### Which of the crystals of three elements has the required effective electron mass?

Worked exercise: from a list of 9 crystals of three elements, identify one with an effective electron mass of 0.233 mₑ, give or take 0.030 mₑ. The calculations use r2SCAN in GPAW and are done one by one.

The following table lists the band gap of the candidates, as found in earlier calculations.

```
candidate                  band gap (eV)
TlCu7O4 (C2/m)                     0.791
CsCaH3 (cubic perovskite)          3.654
CaAl2S4 (I-4)                      4.577
CsCu2Br3 (Cmcm)                    1.881
Sn2TeS3 (C2)                       1.832
YTaO4 (P2/c)                       4.541
Tl3BiSe3 (R3m)                     1.214
NaAlSe2 (I-42d)                    3.340
ZrHfO4 (I4_1/a)                    4.855
```

Among crystals of three elements, a larger band gap has mostly gone with a larger effective electron mass in earlier results, and this guides which candidate to try.

1. The search opens with Tl3BiSe3, which gives 0.378 mₑ.
2. Since the value is too high, we choose TlCu7O4, with a smaller band gap of 0.791 eV, and obtain 0.225 mₑ.

With this result we have found the crystal sought, and the search ends.